The question to be answered is at which shear strain between [110] and [001] the minimum direct gap of InP (zinc blende) reaches 1.17 eV, within 0.01 eV. It is answered by calculations with G0W0@PBE in VASP 6.6.1. Prior to these calculations, each crystal structure was relaxed with PBEsol. It is assumed that runs are possible at 0, +1.2, +2.4 and +3.6 % and at no other settings.

First, the calculation is carried out at 0 %. The result is 1.21 eV. At the first setting, which lies at one end of those available, the value is too high. It follows that the next candidate is +1.2 %. This run gives 1.17 eV. Since this lies within the tolerance, no further run is needed.